Calculations with PBEsol in Quantum ESPRESSO 7.5 are used to determine the strain along [100] under uniaxial stress at which LiAg3S2 (Ibam) has a transverse strain of 0.56 %, within 0.06 %. Runs can be carried out at -1.5, -0.75, +0.75 and +1.5 %, and at no other settings.

For the first run, at -0.75 %, the value obtained is 0.32 %.

It is known that a crystal that is stretched in one direction usually shrinks across it. With the current value too low, the search therefore continues at -1.5 %, where the result is 0.57 %.

That value is acceptable, and the search is complete.